**Screening of cadmium-doped crystals for a target change in volume per atom**

Among 10 cadmium-doped crystals, a crystal with a change in volume per atom of 0.95 % (tolerance 0.20 %) was sought. Each candidate was calculated in turn with PBEsol in Quantum ESPRESSO.

The table below records the distance to the site's neighbours of each candidate, as obtained in earlier calculations.

| candidate | crystal structure | defect | mean distance to neighbours (Å) |
|---|---|---|---|
| AlCuO2 | R-3m | Cd-doped, cell of 28 atoms | 2.210 |
| AlGaMo6 | Pm-3 | Cd-doped, cell of 32 atoms | 2.797 |
| NbAu3Te4 | P-43m | Cd-doped, cell of 32 atoms | 2.776 |
| InHgPt | P3m1 | Cd-doped, cell of 36 atoms | 2.817 |
| LiNbO3 | C2/m | Cd-doped, cell of 30 atoms | 2.263 |
| AlGaAsP | R3m | Cd-doped, cell of 28 atoms | 2.553 |
| KCr2TlF6 | Fm-3m | Cd-doped, cell of 40 atoms | 3.030 |
| Sc2AlIn2N5 | R3m | Cd-doped, cell of 40 atoms | 2.297 |
| LaMgNi4 | F-43m | Cd-doped, cell of 24 atoms | 2.959 |
| NaTlO2 | R-3m | Cd-doped, cell of 28 atoms | 2.298 |

Among cadmium-doped crystals, earlier data showed distance to the site's neighbours and change in volume per atom mostly moving in opposite directions: a larger distance to the site's neighbours usually meant a smaller change in volume per atom. Candidates were picked accordingly.

The search started with Cd-doped NbAu3Te4, which gave 1.84 %. With the result too high, the search moved to a larger distance to the site's neighbours: Cd-doped LaMgNi4 (2.959 Å), which gave 0.46 %. By linear estimate, the target corresponded to a distance to the site's neighbours of about 2.894 Å. Cd-doped InHgPt was the closest remaining match at 2.817 Å and gave -0.05 %. The result for Cd-doped InHgPt moved away from the target, contrary to the rule of thumb, so the distance to the site's neighbours was not all that counted. The search continued. To bring the value up, a smaller distance to the site's neighbours was needed. Cd-doped AlGaMo6, at 2.797 Å, was calculated and returned 1.01 %. This crystal matched the requirement, and the search ended after four runs.